Task: which of 11 crystals that contain silicon has a minimum direct gap of 4.2 eV, within 0.1 eV? We calculate the minimum direct gap with WC in SIESTA, one candidate at a time. Each candidate has a known mean atomic mass. You find it in the following table.

```
candidate  structure  mean atomic mass (u)
Si3SnO8         Fmm2                  27.6
SnSiO4          Cmmm                  35.1
Ca3SiSe         P3m1                  45.5
Si2GeSnO8       Cmm2                  31.3
Si3Ge          P-4m2                  39.2
Si3Sn         Pmn2_1                  50.7
ZrSiC2        P6_3mc                  35.8
ZnGa6SiN8         Pm                  39.0
Hf2SiSnO8         Pm                  52.6
SiGeO4      I4_1/amd                  27.5
Si3N4         P6_3/m                  20.0
```

Which candidate comes next? For crystals that contain silicon, earlier results help. A higher mean atomic mass there mostly means a smaller minimum direct gap.

The first candidate is ZnGa6SiN8. The calculation gives 1.7 eV.

The result is too low. Next comes a crystal with a lower mean atomic mass. We take Si3N4 (20.0 u) and get 4.2 eV.

This value is close enough to 4.2 eV. We have found our crystal.